**Finding the biaxial strain in the (001) plane that gives Zn3CdO4 (Pm) the wanted in-plane stress**

We want to find the biaxial strain in the (001) plane at which Zn3CdO4 (Pm) has an in-plane stress of 4.543 GPa, give or take 0.400 GPa. To find it, we run PET-MAD-S 1.6 in UPET 0.3.1. The set of possible runs is limited to -3, -1.5, +1.5 and +3 %.

We start at +1.5 % and get 2.304 GPa. The value so far is too low. We know that more stretching needs more tensile stress, so the next setting should lie on the side that corrects this. That points to +3 %, which gives 4.650 GPa. This is close enough to the target of 4.543 GPa, and we can stop.